**Setting the volume per atom of TiSi2O6 (C222) by means of strain along [010] under uniaxial stress**

The task is to find the strain along [010] under uniaxial stress at which the volume per atom of TiSi2O6 (C222) reaches 15.16 Å³, within 0.01 Å³. Calculations with LDA in CP2K answer this. Calculations are available only at -2.4, -1.6, -0.8 and 0 %.

At 0 %, the first run gives 15.24 Å³. A result that is too high calls for a change of setting. The change is chosen because stretching a crystal usually gives it more volume. -1.6 % is taken next. It yields 15.16 Å³. The tolerance is met. The search took two runs in total.